A search among crystals that contain aluminium for a given minimum direct gap

To find a crystal among 11 crystals that contain aluminium whose minimum direct gap equals 0.993 eV within 0.100 eV, we calculated the minimum direct gap candidate by candidate using PBEsol in the unnamed plane-wave code.

Values of the mean nearest-neighbour distance for all candidates are available from earlier calculations and are listed below.

```
candidate              mean nearest-neighbour distance (Å)
TaAlO4 (P2/c)                                       1.9007
AlGaO3 (R3)                                         1.8817
ZnAl3GaCdO8 (R3m)                                   1.9437
TaAlPb2O6 (Fm-3m)                                   2.0997
Sc2AlBiO6 (P-6m2)                                   2.0333
AlGa2SbP2 (Imm2)                                    2.4253
Mg3Al2SnO8 (Cm)                                     1.9235
Al2HgTe4 (P-42m)                                    2.6704
ScAl2InN4 (P3m1)                                    1.9647
BaSr3Nb2Al2O12 (I4mm)                               2.0877
Al2Ga3P5 (R3m)                                      2.3588
```

Earlier results for crystals that contain aluminium link a larger mean nearest-neighbour distance to a smaller minimum direct gap in most cases, and this tendency served as a guide in choosing among them.

We began with ZnAl3GaCdO8, for which the calculation yields 2.840 eV. This is above the target, so we turned to a crystal with a larger mean nearest-neighbour distance, namely Al2Ga3P5 (2.3588 Å), which gives 1.781 eV. A straight line through the last two results puts the target at a mean nearest-neighbour distance of about 2.6677 Å. Of the candidates left, Al2HgTe4 comes nearest, with 2.6704 Å. It gives 0.953 eV. This crystal is therefore the one sought, and the search ended after three runs.